The search looks for the pressure that brings the band gap of Rb2Se (antifluorite) to 1.902 eV within 0.010 eV, using PBE+D3 calculations in PySCF. Crystal structures come from a prior relaxation with PBEsol. Only the settings 0, 0.5, 1 and 2 GPa are available for runs.

The search starts at 0 GPa with a result of 1.877 eV. The first run was made at an end of the range, and its value falls short of the target. This leaves settings on one side only, and 1 GPa, run next, gives 1.984 eV.

Next run at 0.5 GPa, between 0 GPa and 1 GPa, which bracket the target. It gives 1.934 eV. The target 1.902 eV lies between the results for the neighbouring settings 0 GPa and 0.5 GPa, but neither is within the tolerance. The closest is 0 GPa, with 1.877 eV. A straight line between the two results reaches the target at about 0.22 GPa.

Each run from this workflow appears below, in the sequence in which it was made.

```
pressure (GPa)  band gap (eV)
0                       1.877
1                       1.984
0.5                     1.934
```